Search among 10 crystals that contain aluminium for a formation energy of -2.62 eV/atom, within 0.10 eV/atom. Each formation energy is calculated separately, with PBEsol in CP2K. Each candidate has a known volume per atom from earlier work. The values are these:

```
candidate,volume per atom (Å³)
Al5CuIr (Cm),15.07
AlPd3 (Cu3Au type),14.39
ScAlGa2O6 (R3),10.02
AlSi2O6 (C222),15.17
LaAlO3 (R-3c),10.96
La5AlO9 (R3),15.77
AlGa3Sb2N2 (Pmm2),18.90
AlInTe3 (P6_3/mmc),31.76
Al3B2P5 (R3m),17.03
LiAl (Fd-3m),16.02
```

Earlier results for crystals that contain aluminium show a trend. Those with a larger volume per atom mostly have a higher formation energy. This guides the choice. The first candidate is AlInTe3. Its formation energy comes out at -0.16 eV/atom. Too high. Next comes a crystal with a smaller volume per atom, AlGa3Sb2N2 (18.90 Å³). Result: -0.06 eV/atom. AlGa3Sb2N2 breaks the rule of thumb. Its result lies further from the target. Other factors besides the volume per atom matter. The search continues. Since the result is too high, the next candidate has a smaller volume per atom. This is ScAlGa2O6, with 10.02 Å³. Its result: -2.58 eV/atom. This is the crystal that was sought.